The question addressed was which of 12 crystals that contain phosphorus would have an effective electron mass of 0.35 mₑ with a tolerance of 0.03 mₑ. Calculations with r2SCAN+rVV10 in the unnamed plane-wave code were performed on one candidate at a time. Previously calculated values of the band gap for the candidates were as follows.

```
candidate           band gap (eV)
NaMnPO4 (Pnma)                2.9
AlGa2In2P5 (I-4m2)            1.6
Ga4As3P (Amm2)                1.3
AlInP2 (R3m)                  1.5
AgPN2 (I-42d)                 2.4
B6P5N (P-62m)                 0.5
YGaP2 (P3m1)                  1.1
Li2BiPO6 (R3)                 2.0
ScPbPCl2 (P-6m2)              1.1
In3As2P (Imm2)                0.4
SnPS3 (Pc)                    2.1
In5As3P2 (R3m)                0.4
```

For crystals that contain phosphorus, previous results indicated that the band gap and the effective electron mass mostly rose together, those with a larger band gap having a larger effective electron mass. This informed the selection.

B6P5N was calculated first, and its effective electron mass was found to be 0.21 mₑ. To raise the result, a candidate with a larger band gap was selected, namely YGaP2 (1.1 eV). It gave 0.12 mₑ. The outcome for YGaP2 did not follow the rule of thumb, showing that the band gap was only a partial guide, and the search continued. Being too low, the result led to the choice of AlInP2, a crystal with a larger band gap of 1.5 eV, which yielded 0.36 mₑ. This crystal satisfied the requirement of 0.35 mₑ, and the search closed after three runs.